# Search of nitrogen-doped crystals for a set value of gap between filled and empty levels

Among 14 nitrogen-doped crystals, one with a gap between filled and empty levels of 1.71 eV is wanted, to within 0.09 eV. The gap between filled and empty levels is obtained for each candidate in turn with r2SCAN, using the unnamed code. The table below gives the change in volume per atom of each candidate, taken from earlier calculations.

```
candidate  crystal structure                     defect  change in volume (%)
ZnO                 wurtzite  N-doped, cell of 36 atoms                 -0.03
MgGeSnO5                Amm2  N-doped, cell of 48 atoms                  0.95
ZnWO4                   P2/c  N-doped, cell of 24 atoms                  0.93
CaSeO4                I4_1/a  N-doped, cell of 24 atoms                  1.00
Zn4SiSnO8              F-43m  N-doped, cell of 56 atoms                  0.06
BaGeB2O6                 R-3  N-doped, cell of 40 atoms                  0.58
KNbO3                   Amm2  N-doped, cell of 40 atoms                  0.62
YPO4                I4_1/amd  N-doped, cell of 36 atoms                  0.67
Ga2O3                   C2/m  N-doped, cell of 30 atoms                  0.82
GeO2                P4_2/mnm  N-doped, cell of 24 atoms                  0.96
Cu2O                   Pn-3m  N-doped, cell of 24 atoms                 -0.46
BaBe3O4                P-62c  N-doped, cell of 64 atoms                  0.41
BaTiO3                   R3m  N-doped, cell of 35 atoms                  0.85
Zn3Hg2S5                 R3m  N-doped, cell of 30 atoms                 -3.74
```

Previous work on nitrogen-doped crystals shows that a larger change in volume per atom usually goes with a larger gap between filled and empty levels. Within nitrogen-doped crystals, this serves as a guide when choosing which candidate to calculate.

First, N-doped ZnO is calculated, giving a gap between filled and empty levels of 0.00 eV. The value is too low. A crystal with a larger change in volume per atom is taken next, N-doped CaSeO4 (1.00 %), and gives 1.78 eV. The search therefore ends here, after two runs, with this crystal as the answer.